# A chosen density for SiGe (zinc blende), reached by varying the pressure

The aim is to find the pressure at which SiGe (zinc blende) has a density of 3.902 g/cm³, to within 0.005 g/cm³. The runs use optB86b-vdW in VASP. Only a fixed set of settings can be run here: 0, 0.5, 1, 1.5 and 2 GPa.

The search begins at 2 GPa, with a result of 3.971 g/cm³. We are too high at the moment. Since pressure raises the density, 1.5 GPa is the sensible next step. It comes out at 3.947 g/cm³.

Going by a straight line through the last two results, the target should be near 0.56 GPa. At 0.5 GPa, the nearest setting, we get 3.901 g/cm³. This meets the target, and we stop.